The aim is to find the strain along [110] under uniaxial stress at which the mean nearest-neighbour distance of RbBr (CsCl type) reaches 3.5013 Å, within 0.0010 Å. Calculations with PBEsol in GPAW are used to answer this. At settings other than 0, +0.75, +1.5 and +2.25 %, no runs could be done.

The first run, at +0.75 %, gives 3.5177 Å. Too high so far, and with only one run the direction is not known. A second run at 0 % gives 3.5267 Å. A linear estimate from the last two runs puts the target at about +2.12 %, so the next run is at +2.25 %, the nearest setting available. It gives 3.5008 Å. This is within the tolerance, so the search ended after three runs.